To identify a crystal with a density of 8.0 g/cm³ (tolerance 0.2 g/cm³) among 14 crystals that contain titanium, PET-OMat-S calculations were run in UPET 0.3.1 for one candidate at a time. The following table gives the mean atomic mass of each candidate, which was available beforehand.

| candidate | structure | mean atomic mass (u) |
|---|---|---|
| TiMoSi4 | F222 | 42.69 |
| ZrTiW2Si4 | Pmm2 | 77.39 |
| Ti4Al7Pt | Pmmm | 47.95 |
| TiCo6SiGe5 | P-6m2 | 60.98 |
| Ti2Cd | I4/mmm | 69.38 |
| HfTi2MnO6 | R3 | 42.52 |
| Ti4AlGaC2 | P-6m2 | 39.02 |
| TiNb5AlRu7 | Amm2 | 89.06 |
| ZrTiSn2S8 | C2/m | 52.75 |
| Ti3Al2Mo | P-3m1 | 48.92 |
| TiNiF6 | Fm-3m | 27.57 |
| Hf2Ti2VN5 | I4mm | 57.37 |
| Ti6AgAu | P4/mmm | 74.01 |
| CaTiMn4Si4 | C2/m | 42.00 |

Earlier results for crystals that contain titanium showed that those with a higher mean atomic mass mostly had a higher density. This guided the choice of candidates.

The first candidate was Ti2Cd, for which the density came out as 6.2 g/cm³. The next candidate, ZrTiW2Si4, was chosen for its higher mean atomic mass of 77.39 u, because the previous value was too low. It gave 8.1 g/cm³. This value agreed with the target of 8.0 g/cm³ within the tolerance, and the crystal was taken as the one sought.